Searching crystals of space group F-43m for a wanted Young's modulus

The task is to find, among 10 crystals of space group F-43m, a crystal with a Young's modulus of 56.9 GPa within 6.0 GPa. We calculate one candidate after another with LDA, using SIESTA. From earlier calculations, I already know the volume per atom of every candidate:

| candidate | volume per atom (Å³) |
|---|---|
| Li2CuSn | 14.5 |
| SiSn6O8 | 17.6 |
| Li2AlPd | 13.4 |
| TiSiO4 | 20.2 |
| Li2CuPb | 15.6 |
| Li2AlPt | 13.1 |
| ZnGa4CdO8 | 10.7 |
| ZnAl4CdO8 | 9.8 |
| LiAlPtSn | 15.8 |
| LiCoIrSi | 10.8 |

To choose the next candidate, I rely on earlier results for crystals of space group F-43m: those with a larger volume per atom mostly have a lower Young's modulus.

The first candidate is Li2CuPb, and its Young's modulus is 83.9 GPa.

To bring the result down, we look for a crystal with a larger volume per atom. SiSn6O8, at 17.6 Å³, gives 55.0 GPa.

That is close enough to 56.9 GPa, and the search ends with this crystal.